The question here is which of 12 crystals of space group Cmmm has a density of states near the Fermi level of 0.91 states/eV per atom, within 0.05 states/eV per atom. The density of states near the Fermi level is calculated with WC in Quantum ESPRESSO, one candidate at a time. I should mention that the geometries were relaxed with PBEsol before these calculations were done. We already know the mean atomic mass of all the candidates. They are listed here:

| candidate | mean atomic mass (u) |
|---|---|
| Al4RuMo | 50.82 |
| Al4Ni3Ag | 48.98 |
| Fe2PdPt | 103.30 |
| Ni3Pd | 70.62 |
| Fe2NiPt | 91.37 |
| Cr2AlB2 | 30.52 |
| Fe2CoPt | 91.43 |
| Ni3Pt | 92.79 |
| Al2CoNi | 42.90 |
| Zn4Ni3Ag | 68.18 |
| CoCu | 61.24 |
| CuIr | 127.88 |

In earlier results for crystals of space group Cmmm, the ones with a higher mean atomic mass were mostly also the ones with a higher density of states near the Fermi level, and that guided the order of the search.

The first candidate was Cr2AlB2, with a density of states near the Fermi level of 0.45 states/eV per atom.

Too low, so the search moved to a higher mean atomic mass. The next candidate, CoCu with 61.24 u, gave 0.97 states/eV per atom.

A straight line through the last two results puts the target at a mean atomic mass of about 57.70 u. Of the candidates left, Al4RuMo comes nearest, at 50.82 u, and it gave 0.90 states/eV per atom.

That matches the target of 0.91 states/eV per atom within the tolerance, so this is the crystal I was looking for. It took three runs to find it.